Which of these 9 crystals of 5 elements has a minimum direct gap of 1.21 eV, within 0.10 eV? We'll check them one by one, using PBE+D3(BJ) in CP2K. We didn't relax the structures in this step. They'd been relaxed with r2SCAN before.

First, the mean atomic mass. We already have it for all of them:

| candidate | structure | mean atomic mass (u) |
|---|---|---|
| Si3GeSeN4O | P1 | 30.79 |
| Mg2ZnCd2HgTe6 | C2 | 108.75 |
| Na2H3CO4F | P2_1/m | 13.09 |
| PbP2H5CI3 | Amm2 | 55.57 |
| SnP2H5CI3 | Amm2 | 48.20 |
| Ba3SrH6Se12N2 | P-6 | 61.72 |
| Li4Cd2GeSnS8 | Pm | 43.77 |
| CaH2CClO3 | C2/m | 17.19 |
| GeP2H5CI3 | Amm2 | 44.36 |

In crystals of 5 elements, earlier results link the two the other way round. A higher mean atomic mass mostly means a smaller minimum direct gap. We let that steer the choice.

For Mg2ZnCd2HgTe6, the minimum direct gap is 0.81 eV. That's our starting point. The value is too low, so we move to a lower mean atomic mass. We take Ba3SrH6Se12N2 (61.72 u) and get 0.37 eV. That's the wrong way for Ba3SrH6Se12N2, even though the rule of thumb said otherwise. So the mean atomic mass isn't everything. The search goes on. Since the value is too low, we move to a crystal with a lower mean atomic mass, namely SnP2H5CI3 at 48.20 u. Its result is 1.26 eV. This crystal fits. The search ends here.